The aim is to find, among 9 crystals with the wurtzite structure, one whose elastic constant C33 is 390 GPa to within 10 GPa. Each candidate is calculated in turn with HSE06, using VASP 6.6.1.

For each candidate, the volume per atom from earlier calculations is as follows.

| candidate | volume per atom (Å³) |
|---|---|
| InP | 25.649 |
| CdS | 25.561 |
| ZnS | 19.999 |
| MgS | 22.637 |
| CdSe | 29.035 |
| ZnO | 12.035 |
| GaN | 11.375 |
| AlN | 10.366 |
| GaP | 20.324 |

Past results for crystals with the wurtzite structure point the way: a larger volume per atom has mostly come with a lower elastic constant C33, and the choice follows from that.

We start with ZnO, which gives an elastic constant C33 of 218 GPa.

That is too low, so a crystal with a smaller volume per atom is next: AlN, whose volume per atom is 10.366 Å³. It gives 385 GPa.

This is the crystal we were looking for, so the search stops here.